## Density of SiGe3O8 (C2) as a function of biaxial strain in the (001) plane

The aim here is to find the biaxial strain in the (001) plane at which SiGe3O8 (C2) has a density of 3.702 g/cm³, within 0.009 g/cm³. The density was calculated with LDA in VASP 6.6.1. The setting can take only the values -1, 0, +1 and +2 %, and no other values were available for the calculations.

Starting at 0 %, we obtain 3.757 g/cm³. Our value is too high. We know that stretching a crystal usually lowers its density, so the next setting to try is +1 %, and it yields 3.701 g/cm³. This is within the tolerance of the target, and the search ends here. Between the runs, an interpolated estimate for exactly 3.702 g/cm³ is about +0.98 %.